# Searching crystals that contain oxygen for a given band gap

Which of 14 crystals that contain oxygen has a band gap of 3.1 eV, within 0.1 eV? To answer this, the candidates are calculated one at a time with PBE in CP2K 2026.2. For each candidate, the formation energy is already known from earlier calculations. The following table gives these values.

\begin{tabular}{lrr}
\hline
candidate & structure & formation energy (eV/atom) \\
\hline
TiIrO4 & P2\_1/c & -1.723 \\
BaHf2O5 & C2/m & -3.437 \\
CdSn5O6 & Cm & -1.116 \\
ScNbO4 & P2/c & -3.064 \\
HfSi2Ge4SnO16 & Cm & -1.931 \\
HfNbO4 & R-3m & -2.872 \\
NbVMo2O8 & Cmm2 & -2.136 \\
Ca3VBiO7 & I4mm & -2.155 \\
Zr2HfSnO8 & P-1 & -2.921 \\
KYHf2O6 & P4/mmm & -3.244 \\
ZrHf3O8 & C222 & -3.559 \\
Ba6Sr6Pb4S3O & Fmm2 & -1.138 \\
SrCaO2 & P-6m2 & -2.695 \\
ScInO3 & R3 & -2.444 \\
\hline
\end{tabular}

For crystals that contain oxygen, a higher formation energy mostly goes with a smaller band gap. The search uses this as a guide.

The first calculation is for Ba6Sr6Pb4S3O. Its band gap is 0.0 eV. This is too low. So the next candidate should have a lower formation energy. It is HfNbO4, with a formation energy of -2.872 eV/atom. It gives 0.0 eV. This lies below the target. A crystal with a lower formation energy is tried next: ZrHf3O8, at -3.559 eV/atom. The result is 4.2 eV. A linear estimate from the last two results places the target near a formation energy of -3.379 eV/atom. The closest remaining candidate is BaHf2O5 (-3.437 eV/atom). It gives 3.6 eV. Since this is too high, KYHf2O6 is chosen next. Its formation energy, -3.244 eV/atom, is higher. It gives 3.1 eV. So this crystal meets the target of 3.1 eV. The search stops.